We look for the strain along [11-20] under uniaxial stress that brings the reflectance at 589 nm of SrBi2O6 (P-31m) to 17.86 % within 0.06 %, calculating with MS1 in VASP. Within this protocol, a run can be made at each of 0, +1, +2 and +3 %, and at no setting outside this list.

At +1 %, the starting point, the calculation gives 17.98 %. Since the result is too high and the direction of change is not yet known, a second setting, +3 %, is tested. It gives 18.60 %. This went the wrong way. A run on the opposite side, at 0 %, gives 17.69 %. Settings 0 % and +1 % are adjacent, and their results enclose the target of 17.86 %. Both miss it by more than the tolerance. The best available choice is +1 %, which gives 17.98 %. A straight line between the two points crosses the target near +0.6 %.

Each run mentioned above appears once in the table below, in the order of execution.

```
strain (%)  reflectance at 589 nm (%)
1                               17.98
3                               18.60
0                               17.69
```